Picking from crystals of space group P-3m1 by effective hole mass

Here the task is to find, among 12 crystals of space group P-3m1, a crystal whose effective hole mass is 1.68 mₑ, with a tolerance of 0.07 mₑ. Each candidate is calculated separately with PBE, running the unnamed code.

Here is the band gap of each candidate, as found in earlier calculations.

```
candidate,band gap (eV)
MgNb2Pb3O9,2.646
CdSnPb4Te6,0.545
Cs2RbPb3I9,1.478
Ag3IBr2,0.645
La2ScAl3O9,2.062
ZrGe3Sn2O9,2.147
LaAl2BiO6,2.259
MgPb2Te2Se,0.476
Cs2NaPb3I9,1.521
Zr2GeO6,2.038
GdScO3,2.737
Sr3CaNb2O9,2.957
```

Earlier results for crystals of space group P-3m1 show that those with a larger band gap mostly have a larger effective hole mass. I use this to guide my choice.

1. I start with Cs2NaPb3I9, whose effective hole mass comes out at 0.17 mₑ.
2. Too low, then. I move to Sr3CaNb2O9, whose band gap is larger at 2.957 eV, and get 1.68 mₑ.

This is near enough to 1.68 mₑ, and I take this crystal as the one sought.